This section determines the share of Si replaced by In at which the density of states near the Fermi level of CoPtSi2 (Pmc2_1) equals 0.275 states/eV per atom to within 0.010 states/eV per atom, using PBEsol calculations in VASP. The crystal structures used here had previously been relaxed with PBE. The available runs are restricted to 0, 6.25, 12.5 and 25 %, and no intermediate settings can be computed.

Starting at 25 %, the calculation returns 0.499 states/eV per atom. The search began at an extreme of the available settings. The value obtained there was too high, which leaves only settings on one side. Of these, 12.5 % is taken next and gives 0.341 states/eV per atom. The straight line through the two most recent results meets the target at roughly 7.3 %. At 6.25 %, the nearest setting that can be used, the calculation gives 0.303 states/eV per atom. A linear estimate from the last two runs gives about 1.6 %. Since 0 % is the nearest available setting, it is used next, yielding 0.268 states/eV per atom. Since this is within the tolerance, the search terminates here, having required four runs.